Which strain along [0001] under uniaxial stress gives Zn (hcp) a maximum zone-centre phonon frequency without LO shift of 133.0 cm⁻¹, to within 0.9 cm⁻¹? This is determined by calculations with PBE in GPAW. The available settings are -1, 0, +1 and +2 %, and runs at any other setting are not possible.

The search begins at 0 %, which gives 126.7 cm⁻¹.
Since one run cannot show the direction, and the value is below the target, the next run is at +2 %. It yields 114.6 cm⁻¹.
From the last two runs, a linear estimate gives roughly -1.0 %. The closest setting that can be used is -1 %. It yields 132.7 cm⁻¹.
That meets the target of 133.0 cm⁻¹. Search complete.